Searching crystals of space group P-3m1 for a target band gap

Among 13 crystals of space group P-3m1, I wanted one with a band gap of 5.3 eV, to within 0.2 eV. The band gap was calculated with LDA in GPAW for one candidate at a time. The crystal structures were relaxed with PBEsol before these calculations. The candidates, with their known mean atomic mass:

\begin{tabular}{lr}
\hline
candidate & mean atomic mass (u) \\
\hline
ZnPb2Te2S & 127.8 \\
Rb2BaMgP2O8 & 37.3 \\
SrMn2P2 & 51.9 \\
Cd5HgTe6 & 127.4 \\
Ce2HfO6 & 61.6 \\
Y2O3 & 45.2 \\
Rb2LiRhCl6 & 49.3 \\
Pt3SnTe8 & 143.7 \\
Ga3Ag2 & 85.0 \\
Ce2ZrO6 & 51.9 \\
K2BaMgP2O8 & 30.7 \\
Ce2TiO6 & 47.1 \\
Ga3Ni2 & 65.3 \\
\hline
\end{tabular}

In earlier results for crystals of space group P-3m1, the band gap is mostly smaller when the mean atomic mass is higher. This trend guides the choice. The search starts at Y2O3, whose band gap is 4.1 eV. Too low. I moved to K2BaMgP2O8, whose mean atomic mass is lower at 30.7 u, and got 5.4 eV. That matches the target of 5.3 eV within the tolerance, so this crystal is the one, found after two runs.